# Locating the biaxial strain in the (0001) plane at which Na3Sb (P6_3/mmc) attains a required mean nearest-neighbour distance

Using VASP with PBEsol, we determined which biaxial strain in the (0001) plane brings the mean nearest-neighbour distance of Na3Sb (P6_3/mmc) to 3.084 Å, allowing a deviation of 0.002 Å. Runs are available at -1.5, -0.75, 0, +0.75 and +1.5 % and at no other settings.

A calculation at +0.75 % gives a value of 3.109 Å. Because stretching a crystal usually moves its atoms apart, a result that is too high points towards 0 %. The calculation at that setting gives 3.100 Å. A straight line through the last two runs reaches the target at about -1.33 %. The nearest available setting is -1.5 %, which gives 3.084 Å. This meets the target within the tolerance, and the search is therefore complete.